Which of 8 crystals that contain indium has an elastic constant C13 of 82 GPa, within 6 GPa? The elastic constant C13 is calculated with PBEsol in the unnamed code, one candidate at a time. Earlier calculations give the volume per atom of all candidates. They are collected in the following table.

| candidate | structure | volume per atom (Å³) |
|---|---|---|
| Ga2In5As7 | R3m | 26.627 |
| GaIn6P7 | R3 | 24.551 |
| InAu | NiAs type | 21.895 |
| GaIn5P6 | P3m1 | 24.498 |
| InPd5 | P-62m | 15.270 |
| AlInPt6 | P4/mmm | 15.234 |
| Ga2In5N7 | R3m | 14.310 |
| AlInIr6 | P4/mmm | 14.596 |

Among crystals that contain indium, earlier results indicate that a larger volume per atom mostly goes with a lower elastic constant C13. The choice of candidates was guided by this.

AlInIr6 is calculated first: 252 GPa. The value exceeds the target. A larger volume per atom is chosen, that of Ga2In5As7 (26.627 Å³), giving 33 GPa. The target corresponds, by a straight line through the two latest results, to a volume per atom of about 23.935 Å³. GaIn5P6 is closest at 24.498 Å³. It gives 37 GPa. The value falls short of the target. A smaller volume per atom is chosen, that of InAu (21.895 Å³), giving 81 GPa. This crystal is the one sought, and the search ends here.